### Search over biaxial strain in the (001) plane for a target mean nearest-neighbour distance in Li2TaNbO6 (I4mm)

This search looks for the biaxial strain in the (001) plane that brings the mean nearest-neighbour distance of Li2TaNbO6 (I4mm) to 1.940 Å within 0.001 Å. All runs use MS2 in VASP 6.6.1. The available settings were limited to -0.75, 0, +0.75 and +1.5 %.

At +1.5 %, the first run yields 1.945 Å. It is known that stretching a crystal usually moves its atoms apart. With the current value too high, this points to 0 %, and the result there is 1.934 Å.

From a linear estimate through the last two runs, the target lies near +0.82 %, so the next run is at +0.75 %, the closest setting available. It gives 1.940 Å. This is within the tolerance, and the search ends after three runs.

For reference, each run described above appears in the following table, in order of execution.

```
strain (%)  mean nearest-neighbour distance (Å)
1.5                                       1.945
0                                         1.934
0.75                                      1.940
```